## Volume per atom of TaNi2 (I4/mmm) as a function of strain along [110] under uniaxial stress

The aim of this series of runs is to find the strain along [110] under uniaxial stress at which the volume per atom of TaNi2 (I4/mmm) reaches 12.71 Å³, within 0.01 Å³. Each run is a PBEsol calculation in VASP. Because runs are possible only at -1, 0, +1 and +2 %, any setting outside this list lies beyond what the data set can address.

The first run, at 0 %, gives 12.77 Å³.

The value so far was too high, and since stretching a crystal usually gives it more volume, the search moved to −1 %, which gave 12.70 Å³.

The result falls within the tolerance around the target 12.71 Å³, which ended the search after two runs.

The interpolated setting for exactly 12.71 Å³ lies at about −0.86 %.